The formation energy across crystals of four elements and the search for a match

Among 11 crystals of four elements, we look for one with a formation energy of −3.2209 eV/atom, within 0.1000 eV/atom, calculating the formation energy with PBEsol in GPAW 26.7.0 for one candidate at a time.

The following table collects the mean nearest-neighbour distance for each candidate, as obtained in earlier calculations.

```json
[
  {"candidate": "MnCoNiPd (Pmm2)", "mean nearest-neighbour distance (Å)": 2.4656},
  {"candidate": "Cd2GePbO6 (R3)", "mean nearest-neighbour distance (Å)": 2.0020},
  {"candidate": "Hf6SiSnB (P-6)", "mean nearest-neighbour distance (Å)": 2.6578},
  {"candidate": "LaYTa2O8 (C2)", "mean nearest-neighbour distance (Å)": 1.9780},
  {"candidate": "Bi4PClO4 (C2/m)", "mean nearest-neighbour distance (Å)": 2.3891},
  {"candidate": "Ga4SiGeSe2 (I-4)", "mean nearest-neighbour distance (Å)": 2.4438},
  {"candidate": "Li2PbSbP (P4mm)", "mean nearest-neighbour distance (Å)": 2.6689},
  {"candidate": "Sr2HfTiO6 (P4/mcc)", "mean nearest-neighbour distance (Å)": 2.1058},
  {"candidate": "Al8CoCu2Ru (I4/mmm)", "mean nearest-neighbour distance (Å)": 2.4660},
  {"candidate": "BaMg2PbSb (Pmm2)", "mean nearest-neighbour distance (Å)": 3.0302},
  {"candidate": "ScAlBi2O6 (C2/m)", "mean nearest-neighbour distance (Å)": 1.9863}
]
```

We are guided by earlier results for crystals of four elements, in which a larger mean nearest-neighbour distance mostly came with a higher formation energy.

First in line is ScAlBi2O6. Its formation energy is −2.1492 eV/atom. Being above the target, this calls for a candidate with a smaller mean nearest-neighbour distance. LaYTa2O8, at 1.9780 Å, gives −3.2880 eV/atom. The search ends with LaYTa2O8, which gives −3.2880 eV/atom and so meets the target after two runs.